This search varies the biaxial strain in the (0001) plane for AlInSbN (R3m). The target density is 5.121 g/cm³, within 0.010 g/cm³. Each run is a calculation with MACE-MPA-0 in MACE. The available settings are -2, -1, 0, +1 and +2 %. No other setting can be run.

The first run, at 0 %, gives 5.232 g/cm³.
The value is too high. We know that stretching a crystal usually lowers its density. So we move to +1 %. The result is 5.175 g/cm³.
The last two runs define a straight line. It meets the target near +1.9 %. The closest setting is +2 %, which gives 5.118 g/cm³.
This matches 5.121 g/cm³ within the tolerance. The search stops after three runs.